SiO2 (P6_322): finding the share of Si replaced by Sn that gives a chosen lattice parameter c

For SiO2 (P6_322), the lattice parameter c depends on the share of Si replaced by Sn. Runs with PBEsol in VASP 6.6.1 are used to find where it equals 10.3382 Å, within 0.0900 Å. Calculations can be run only at the settings 0, 25, 50, 75 and 100 %.

Starting at 75 %, we obtain 9.9095 Å. The first result is too low. A second run at 25 % is needed to see the trend, and it gives 9.0257 Å. By a linear estimate, the target lies at about 99 %. The closest setting we can use is 100 %, which gives 10.3141 Å. This value is close enough to the target of 10.3382 Å. No further run is needed.